Controlling the mean nearest-neighbour distance of GaAs (wurtzite) with the biaxial strain in the (0001) plane

The task is to find the biaxial strain in the (0001) plane that gives GaAs (wurtzite) a mean nearest-neighbour distance of 2.4975 Å within 0.0020 Å. Each run is an RPBE calculation in VASP. Only -1.5, -0.75, 0 and +0.75 % are available as settings for the runs.

A first calculation at 0 % returns 2.5102 Å. So far the value is too high. The next setting follows from the fact that stretching a crystal usually moves its atoms apart, which points to -1.5 %. Its result is 2.4842 Å.

A straight line through the last two runs reaches the target at about -0.73 %. The nearest available setting is -0.75 %, which gives 2.4970 Å. This is close enough to 2.4975 Å, and the search ends after three runs.